For Na2S (antifluorite), the biaxial strain in the (110) plane is sought at which the band gap comes to 2.18 eV, with a tolerance of 0.02 eV. Each run uses LDA as implemented in CP2K. The available runs are restricted to the settings -3, -1.5, 0, +1.5 and +3 %.

Starting at 0 %, the calculation returns 2.42 eV.

The result lies above the target. To establish the direction, a second calculation is carried out at +3 %, which yields 2.17 eV.

This meets the target within the tolerance, and the search is concluded.

An interpolation between the runs gives about +2.88 % for exactly 2.18 eV.